**Finding a crystal with a specified band gap among films with (100) faces that contain carbon**

Among 13 films with (100) faces that contain carbon, one with a band gap of 3.320 eV (within 0.100 eV) is sought. Candidates are calculated one after the other with PBE in VASP.

The following table lists the previously calculated mean nearest-neighbour distance of each candidate.

<table>
<tr><th>candidate</th><th>crystal structure</th><th>film</th><th>mean nearest-neighbour distance (Å)</th></tr>
<tr><td>TaNbCN(100)</td><td>Imm2</td><td>7.5 Å</td><td>2.142</td></tr>
<tr><td>Si2CN4(100)</td><td>Aea2</td><td>13.8 Å</td><td>1.490</td></tr>
<tr><td>HfNb2C3(100)</td><td>C2/m</td><td>14.4 Å</td><td>2.205</td></tr>
<tr><td>LiC(100)</td><td>Immm</td><td>7.3 Å</td><td>1.713</td></tr>
<tr><td>Hf3CN2(100)</td><td>C2/m</td><td>4.9 Å</td><td>2.230</td></tr>
<tr><td>Si2SnC3(100)</td><td>Imm2</td><td>6.5 Å</td><td>1.874</td></tr>
<tr><td>Si3Pb2C5(100)</td><td>C2</td><td>3.7 Å</td><td>1.872</td></tr>
<tr><td>Ti3CN2(100)</td><td>P2_1/m</td><td>5.2 Å</td><td>1.935</td></tr>
<tr><td>Na4ZrCO6(100)</td><td>C2</td><td>9.3 Å</td><td>1.825</td></tr>
<tr><td>Ti2Mo2CN(100)</td><td>Imm2</td><td>4.2 Å</td><td>2.042</td></tr>
<tr><td>NaLiC2(100)</td><td>Imm2</td><td>6.1 Å</td><td>1.814</td></tr>
<tr><td>TiMoC(100)</td><td>I-4m2</td><td>4.3 Å</td><td>2.062</td></tr>
<tr><td>CO2(100)</td><td>P4_12_12</td><td>8.2 Å</td><td>1.314</td></tr>
</table>

Earlier results for films with (100) faces that contain carbon indicate that those with a larger mean nearest-neighbour distance mostly have a smaller band gap, and the choice was guided by this.

The search begins with HfNb2C3(100). Its band gap comes out as 0.000 eV. Too low a value is obtained, so the search moves to a smaller mean nearest-neighbour distance. LiC(100), at 1.713 Å, gives 3.400 eV. The search therefore stops here, since this is the crystal that was sought.